### WMo3Se2S6 (Cm): adjusting pressure to reach a chosen band gap

Task for WMo3Se2S6 (Cm): tune the pressure until the band gap hits 0.78 eV, within 0.01 eV. All runs use r2SCAN+D3(BJ) in VASP. The only settings we can calculate are 0, 1.5, 3 and 6 GPa.

At 0 GPa the calculation returns 0.95 eV. Since the first run already uses an extreme setting and its value is too high, the search can only move one way. 3 GPa is next and gives 0.79 eV. The value is close enough to 0.78 eV, so the search closes after two runs.